I wanted the biaxial strain in the (010) plane at which WMo3Se8 (Pmm2) has an effective hole mass of 0.86 mₑ, to within 0.01 mₑ. To find it, I ran PBE+D3(BJ) in GPAW 26.7.0. I have -1.5, -0.75, 0, +0.75 and +1.5 % to choose from when setting up runs, and nothing in between.

I started at 0 %, which gives 0.90 mₑ. That is too high, and one run does not show which way to go, so I tried −0.75 %. It gives 0.96 mₑ. Drawing a straight line through the last two results puts the target near +0.50 %. So next is +0.75 %, giving 0.86 mₑ. That is within the tolerance, so the search ends here.

Here are all the runs described above, in the order I made them.

| strain (%) | hole mass (mₑ) |
|---|---|
| 0 | 0.90 |
| −0.75 | 0.96 |
| 0.75 | 0.86 |